Among 12 crystals that contain iodine, the workflow searches for one with a volume per atom of 25.050 Å³ within 0.500 Å³. The volume per atom is obtained from PBE+D3(BJ) calculations in GPAW 26.7.0, one candidate at a time.

The mean atomic mass of each candidate is already known and is listed below.

```
candidate  structure  mean atomic mass (u)
LiI        rock salt                  66.9
Hf2As2IBr       Pmm2                 118.9
ZnI2O6            P3                  46.1
TaFeP2I2       P-6m2                  92.1
SbI3Cl3F5         P1                  58.7
TiIN            Pmmn                  62.9
MgCdI4        P2_1/m                 107.4
AgI           P6_3mc                 117.4
CuBiI2Br2       P2/m                 114.4
LiAuIBr         P3m1                 102.7
Cd2I3Cl         R-3m                 106.8
VSbP2I2        P-6m2                  81.4
```

The choice of candidates is guided by earlier results for crystals that contain iodine: there, a higher mean atomic mass mostly comes with a larger volume per atom.

The search begins with Hf2As2IBr, which gives 26.961 Å³. The last result exceeds the target, so MgCdI4 is calculated next, with a lower mean atomic mass of 107.4 u. It gives 39.734 Å³. The calculation for MgCdI4 did not follow the rule of thumb and moved away from the target. This means the mean atomic mass does not account for everything, and further candidates are tried. To bring the value down, the next candidate should have a lower mean atomic mass. The choice is ZnI2O6, at 46.1 u, which gives 14.178 Å³. From the last two points, a straight line predicts a mean atomic mass of roughly 72.2 u. The nearest remaining crystal is LiI, with 66.9 u. It yields 25.212 Å³. The search is complete after four runs, because this crystal matches the target within the tolerance.